This section determines the biaxial strain in the (110) plane that brings the volume per atom of Pt3Sn (Cu3Au type) to 15.83 Å³, to within 0.01 Å³, using PBEsol as implemented in the unnamed plane-wave code. Calculations are available only at the settings -2.25, -1.5, -0.75 and 0 %.

A first calculation at 0 % gives a value of 16.08 Å³. The value so far is too high. Since stretching a crystal usually gives it more volume, the next run used -1.5 %, which gave 15.90 Å³.

A straight line through the last two runs reaches the target at about -2.08 %. The nearest available setting is -2.25 %, which gives 15.83 Å³. Since this value is within the tolerance of the target value, no further runs are needed.

The following table summarizes every run in the order in which it was performed.

| strain (%) | volume per atom (Å³) |
|---|---|
| 0 | 16.08 |
| -1.5 | 15.90 |
| -2.25 | 15.83 |